Finding the right biaxial strain in the (001) plane for a chosen volume per atom in Hf3CN2 (P2_1/m)

At which biaxial strain in the (001) plane does the volume per atom of Hf3CN2 (P2_1/m) reach 11.47 Å³, within 0.03 Å³? Calculations with PBEsol in VASP 6.6.1 can answer this. Runs were possible at a fixed set of settings only. These were -2, -1, 0, +1 and +2 %.

The search begins at 0 %, with a result of 11.63 Å³. It is known that stretching a crystal usually gives it more volume. With the value too high, the search turns to -2 %. The result there is 11.34 Å³. Draw a straight line through the last two points. It reaches the target near -1.1 %. At -1 %, the nearest option, the result is 11.49 Å³. That is within the tolerance, and the search ends.